Target band gap for LaSF (P4/nmm): search over biaxial strain in the (001) plane

For LaSF (P4/nmm), we look for the biaxial strain in the (001) plane at which the band gap equals 1.28 eV to within 0.01 eV. Each run uses PBEsol in FLEUR. The setting can take the values -1.5, 0, +1.5 and +3 %, and runs at intermediate settings are not possible.

We start at +1.5 % and obtain 1.37 eV. Too high, but a single run does not tell us the direction. At -1.5 % the result is 1.20 eV.

Drawing a straight line through the last two points gives about -0.1 %. The nearest setting we can use, 0 %, yields 1.28 eV. This is within the tolerance, so the search stops here.

The table below lists all runs described above, in the order in which they were made.

| strain (%) | band gap (eV) |
|---|---|
| 1.5 | 1.37 |
| -1.5 | 1.20 |
| 0 | 1.28 |